### MgZnO2 (P3m1): setting the minimum direct gap by thickness of a film with (11-20) faces

The question is which thickness of a film with (11-20) faces brings the minimum direct gap of MgZnO2 (P3m1) to 2.134 eV, within 0.007 eV. Calculations with PBE in GPAW 26.7.0 answer it. The structures were relaxed beforehand with PBEsol. The available settings are 4.9, 6.5, 8.2 and 9.8 Å. No others can be run.

Starting at 4.9 Å yields 2.282 eV. The first setting lay at the edge of the range. The resulting value was too high. The search could only continue in one direction. It continued with 6.5 Å. The value there is 2.270 eV. The result moved toward the target but did not reach it. A further step, to 8.2 Å, gives 2.174 eV. The direction was right, the step too short. So the search continues to 9.8 Å. The result is 2.132 eV. The result lies within the tolerance. No further runs are needed.